Which of 10 crystals of space group P3m1 that contain chlorine has a density of 3.670 g/cm³, within 0.100 g/cm³? The density is calculated with r2SCAN+D3(BJ) in VASP 6.6.1, one candidate at a time.

The following table lists the known mean atomic mass of each candidate:

<table>
<tr><th>candidate</th><th>mean atomic mass (u)</th></tr>
<tr><td>Cu2AsCl</td><td>59.4</td></tr>
<tr><td>Lu2Bi2AsCl</td><td>146.4</td></tr>
<tr><td>Cd2AsCl</td><td>83.8</td></tr>
<tr><td>Zn2PCl</td><td>49.3</td></tr>
<tr><td>Y2Bi2PCl</td><td>110.4</td></tr>
<tr><td>Mg2AsCl</td><td>39.7</td></tr>
<tr><td>SnSbCl</td><td>92.0</td></tr>
<tr><td>Y2Bi2AsCl</td><td>117.7</td></tr>
<tr><td>Y2Bi2SbCl</td><td>125.5</td></tr>
<tr><td>Y2Bi2NCl</td><td>107.5</td></tr>
</table>

Past calculations on crystals of space group P3m1 that contain chlorine point to a trend. A higher mean atomic mass mostly comes with a higher density. This guides the choice of candidates. Starting with Y2Bi2SbCl, we get 6.544 g/cm³. The result is too high. The next pick is Cu2AsCl, with a lower mean atomic mass of 59.4 u. It returns 5.903 g/cm³. This is above the target. A candidate with a lower mean atomic mass should help, and Mg2AsCl has one, at 39.7 u. Its result is 2.934 g/cm³. A straight line through the last two results puts the target at a mean atomic mass of about 44.6 u. Of the candidates left, Zn2PCl comes nearest, at 49.3 u. It gives 3.734 g/cm³. That result is close enough to the target of 3.670 g/cm³. The search ends with this crystal.